Finding the right biaxial strain in the (100) plane for a chosen volume per atom in Ni2PdRuGe4 (Pm)

We look for the biaxial strain in the (100) plane that gives Ni2PdRuGe4 (Pm) a volume per atom of 15.215 Å³, within 0.020 Å³. Each run is a MACE-MPA-0 calculation in MACE 0.3.16. Runs were possible at a fixed set of settings only. These were 0, +0.75, +1.5 and +2.25 %.

We start at +1.5 %. The result is 15.097 Å³. The current value is too low. Here the physics helps, since stretching a crystal usually gives it more volume. The next setting is therefore +2.25 %. It gives 15.214 Å³. The target is reached, and the search ends after two runs.